Picking one of the crystals that contain zirconium by its effective hole mass

The question was which of 11 crystals that contain zirconium had an effective hole mass of 2.551 mₑ, within 0.080 mₑ. We calculated the effective hole mass one candidate at a time, with PBEsol in the unnamed plane-wave code. Each candidate had a minimum direct gap from previous calculations. These values are listed below.

```
candidate                minimum direct gap (eV)
ZrSiSn2O8 (P3m1)                             2.9
Zr2Hf2TiO10 (R-3m)                           2.1
ZrHfTi2O8 (Cmm2)                             2.5
Zr4Hf2Ni3Pt3Ge6 (P-4m2)                      0.5
Zr2AuRhSn2 (R3m)                             1.1
Lu2Zr2O7 (Fd-3m)                             2.3
Na2La2Zr3O10 (I4/mmm)                        3.3
SrSc2ZrO6 (Pmc2_1)                           3.7
KLaZr2O6 (Amm2)                              3.5
ZrHfGe2O8 (Cm)                               4.0
ZrSiC2 (R3m)                                 1.0
```

Among crystals that contain zirconium, a larger minimum direct gap had mostly gone with a larger effective hole mass in earlier results. We used this to choose.

Zr4Hf2Ni3Pt3Ge6 was calculated first. The effective hole mass was 0.507 mₑ. This was too low. We picked ZrSiSn2O8, with a larger minimum direct gap of 2.9 eV. The result was 3.411 mₑ. The linear estimate gave a minimum direct gap of about 2.2 eV. Lu2Zr2O7, at 2.3 eV, was the nearest candidate left. Its result was 1.221 mₑ. Fitting a straight line to the last two results gave a minimum direct gap of about 2.7 eV. The next run was on ZrHfTi2O8, with 2.5 eV. The value was 2.476 mₑ. The crystal matched the target. We stopped here.